Calculations with MACE-MPA-0 in MACE are used to find, among 10 crystals that contain sulfur, one with a volume per atom of 19.2 Å³ within 0.6 Å³. Each calculation treats a single candidate. The following table lists the candidates together with the mean atomic mass of each, already known.

```
candidate         mean atomic mass (u)
LiAgSO4 (P6_3)                      30
CsAlS2 (Fd-3m)                      56
Zn3SeS2 (Imm2)                      57
Cs4TeS (R-3m)                      115
La2S2O (P2_1/c)                     72
Ga2S3 (Cc)                          47
LiInS (P4/mmm)                      51
Cd3Se2S (Cm)                        88
MgZn4S5 (Imm2)                      45
KNbAg2S4 (I-42m)                    59
```

Among crystals that contain sulfur, a higher mean atomic mass has mostly gone with a larger volume per atom in earlier results, and the choice is made accordingly.

The search begins with Cd3Se2S. Its volume per atom is 28.9 Å³. Too high a result calls for a lower mean atomic mass. The candidate KNbAg2S4, at 59 u, gives 26.6 Å³. Since the value is too high, the search moves to a lower mean atomic mass and takes MgZn4S5 (45 u), which yields 20.8 Å³. This is too high, so a crystal with a lower mean atomic mass is taken next: LiAgSO4, with a mean atomic mass of 30 u. It gives 13.4 Å³. The search ends without a match. Judging by the results so far and by the rule that guided the search, the wanted crystal should have a mean atomic mass between 30 u and 45 u, yet none of the untried candidates falls in that interval. The closest result was that of MgZn4S5, at 20.8 Å³.